The goal is a transverse speed of sound of 3.43 km/s, within 0.08 km/s. There are 14 crystals of space group Imm2 that contain oxygen to choose from, and each is calculated with SevenNet-0 in SevenNet only when needed. Before starting, look at the mean nearest-neighbour distance of the candidates, which earlier calculations provide:

```
candidate     mean nearest-neighbour distance (Å)
TiNbO4                                       1.92
Mg2Cu3O5                                     1.97
MgCo2O3                                      1.99
MgAl2Ga2CdO8                                 1.97
TiRuGe2O8                                    1.92
Zr2TaRuO8                                    2.04
AlGaCu2O4                                    1.90
Nb2VSnO8                                     2.01
NaLaSn2O6                                    2.14
MgSiO3                                       1.82
NbAlO4                                       1.84
HfSiGePbO8                                   1.88
HfTiSiGeO8                                   1.87
HfSiGeSnO8                                   1.88
```

Earlier results for crystals of space group Imm2 that contain oxygen show that those with a larger mean nearest-neighbour distance mostly have a lower transverse speed of sound, and this guides the choice.

First, Zr2TaRuO8 is calculated, giving 3.06 km/s. That is too low, so the next candidate should have a smaller mean nearest-neighbour distance: MgCo2O3, with 1.99 Å. It gives 2.56 km/s. The result for MgCo2O3 moved away from the target, against the rule of thumb, so mean nearest-neighbour distance is not all that counts. The search goes on. Since the result is too low, we pick a crystal with a smaller mean nearest-neighbour distance, namely AlGaCu2O4 (1.90 Å), and get 3.22 km/s. Taking a straight line through the last two points, the target falls at a mean nearest-neighbour distance of about 1.87 Å. Nearest among the rest is HfTiSiGeO8 at 1.87 Å, giving 4.30 km/s. Too high. A larger mean nearest-neighbour distance is needed, so HfSiGePbO8 (1.88 Å) is next, giving 3.48 km/s. Since the result lies within the tolerance, the search is over and this crystal is the one sought.